For HfV3Si8 (Amm2), the strain along [001] under uniaxial stress is adjusted until the calculated transverse strain lies within 0.04 % of 0.39 %. All runs use PBE in CP2K. Calculations are available only at the following settings: -1.5, -0.75, +0.75 and +1.5 %.

A first calculation at −0.75 % returns 0.18 %.

The setting −1.5 % is chosen next, since the value so far is too low and a crystal that is stretched in one direction usually shrinks across it. The calculation at −1.5 % gives 0.38 %.

The result lies within the tolerance, so the search ends here.